Among 10 crystals of space group I-4, one with a minimum direct gap within 0.1 eV of 0.4 eV is sought. Calculations are performed with PBEsol in GPAW 26.7.0 for a single candidate at a time. The volume per atom of each candidate is known from earlier calculations and is listed below.

| candidate | volume per atom (Å³) |
|---|---|
| AlGa4Sb5 | 28.66 |
| CdHgSnTe4 | 33.60 |
| Zr2HfSnSe8 | 23.56 |
| ZnAlGaSe4 | 23.60 |
| ZnAg2GeS4 | 20.91 |
| GaCu2BSe4 | 19.09 |
| HfZn4SiO8 | 12.42 |
| HfCuAgHgS4 | 22.15 |
| BPO4 | 10.65 |
| BBiO4 | 13.66 |

Earlier results for crystals of space group I-4 show that those with a larger volume per atom mostly have a smaller minimum direct gap. This guides the choice of candidates. The search begins with Zr2HfSnSe8, which gives 0.6 eV. This is too high, so a crystal with a larger volume per atom is taken next. The choice is ZnAlGaSe4, with a volume per atom of 23.60 Å³, and it gives 1.9 eV. Against the expected tendency, ZnAlGaSe4 gives a value further from the target. This shows that the volume per atom alone does not determine the outcome, and the search proceeds. Since the result is too high, the search moves to a larger volume per atom. The candidate AlGa4Sb5, whose volume per atom is 28.66 Å³, gives 0.4 eV. This crystal therefore meets the target of 0.4 eV, and the search concludes after three runs.